Using PET-MAD-S 1.6 in UPET, we search for the biaxial strain in the (0001) plane at which SiGe (P3m1) has a mean nearest-neighbour distance of 2.4094 Å, to within 0.0005 Å. Calculations are available only at 0, +1.5, +3 and +4.5 %.

Starting at 0 %, we obtain 2.4034 Å.

It is known that stretching a crystal usually moves its atoms apart. As the result was too low, the search moved to +3 % and obtained 2.4110 Å.

The target falls between the values at 0 % and +3 %. A run at the intermediate setting +1.5 % gives 2.4097 Å.

This value falls within the tolerance, and no further runs are needed.

Between the runs, interpolation gives about +1.43 % for a value of exactly 2.4094 Å.

The runs described above are listed below in the order in which they were made.

```json
[
  {"strain (%)": 0, "mean nearest-neighbour distance (Å)": 2.4034},
  {"strain (%)": 3, "mean nearest-neighbour distance (Å)": 2.4110},
  {"strain (%)": 1.5, "mean nearest-neighbour distance (Å)": 2.4097}
]
```